Finding the share of Cr replaced by Mo that gives Cr (bcc) a chosen lattice parameter a

The question here is which share of Cr replaced by Mo brings the lattice parameter a of Cr (bcc) to 2.867 Å, with a tolerance of 0.010 Å. The runs were done with MACE-MPA-0 in MACE. The set of possible settings is limited to 0, 25, 50, 75 and 100 %.

We start at 50 % and obtain 3.015 Å.

Too high so far, and with one point the direction is unknown. The run at 0 % gives 2.865 Å. This is within the tolerance, so the search ends here.